# Li2CdSiTe4 (I-4): finding the shear strain between [100] and [001] that gives the wanted band gap

This page records a search for the shear strain between [100] and [001] that brings the band gap of Li2CdSiTe4 (I-4) to 1.624 eV (tolerance 0.010 eV), using PBE in the unnamed code. I have 0, +2.25, +4.5 and +6.75 % to choose from when setting up runs, and nothing in between.

I began with 0 % and got 1.664 eV. The next run uses +4.5 % and gives 1.550 eV. I chose it because the first run, made at the extreme setting, gave a result that was too high, so only settings on one side were left. A straight line through the last two runs reaches the target at about +1.6 %. The nearest setting available is +2.25 %, which gives 1.623 eV. This lies within the tolerance, which ends the search after three runs.